**Finding a crystal with a set band gap on the k-point mesh among crystals that contain manganese**

The target is a band gap on the k-point mesh of 1.96 eV, within 0.08 eV. The candidates are 13 crystals that contain manganese. Each run uses PBE+U in VASP on one candidate. A gap below 0.1 eV counts as zero.

Earlier calculations give the formation energy for every candidate. They are listed below.

\begin{tabular}{lrr}
\hline
candidate & structure & formation energy (eV/atom) \\
\hline
SrMn3Ni4O12 & Im-3 & -1.57 \\
V2MnNiO6 & P-1 & -2.08 \\
Ba2Mn5Ge3O18 & P-6 & -2.06 \\
MnNi3Cu4O8 & R-3m & -1.06 \\
Na4Mn3ZnF12 & Im-3m & -2.84 \\
MnAg4O3 & Ama2 & -0.64 \\
Sr2MnIrO6 & P2\_1/c & -2.29 \\
Li2MnN2O8 & P4bm & -1.01 \\
Nb2Mn2Fe2O9 & P-3c1 & -2.27 \\
Sr2Mn3CuO6 & Fmmm & -1.96 \\
Ca2MnSn2O7 & P-42\_1m & -2.33 \\
Mn2GeO4 & P2\_12\_12\_1 & -2.11 \\
Ca3MnZnO6 & R-3c & -2.69 \\
\hline
\end{tabular}

For crystals that contain manganese, earlier results link formation energy and band gap on the k-point mesh. A higher value of one mostly comes with a lower value of the other. The choice of candidates follows this.

1. Li2MnN2O8 is calculated first. It gives 0.14 eV.
2. The target is higher than this. A lower formation energy is needed. Ca2MnSn2O7, with -2.33 eV/atom, yields 0.91 eV.
3. The value is below the target. The next candidate should have a lower formation energy. Na4Mn3ZnF12 has -2.84 eV/atom, and it gives 1.91 eV.

The tolerance is met. The search ends after three runs.